**Finding a crystal with a set band gap among crystals that contain nitrogen**

This brief looks among 8 crystals that contain nitrogen for one with a band gap of 1.59 eV, with a tolerance of 0.10 eV. Runs use HSEsol in VASP, one candidate at a time. Before these calculations, all structures were relaxed with PBEsol.

The mean atomic mass is already known for each candidate, as listed below.

```
candidate,mean atomic mass (u)
Lu2InN3 (P-3m1),84
NbN (I4_1md),53
Ca2ZnN2 (I4/mmm),35
Zr3TiN4 (Pm-3m),47
ZnSiN2 (P3m1),30
GaInSbN (Pm),80
GaAlN2 (P4/mmm),31
YScAl4N6 (Pm),27
```

Earlier results for crystals that contain nitrogen show that those with a higher mean atomic mass mostly have a smaller band gap. I use this to guide the choice.

My first run is for NbN. The band gap is 0.87 eV.

Below the target, so the next candidate should have a lower mean atomic mass. Ca2ZnN2, at 35 u, gives 1.56 eV.

It matches the target of 1.59 eV, and I stop after two runs.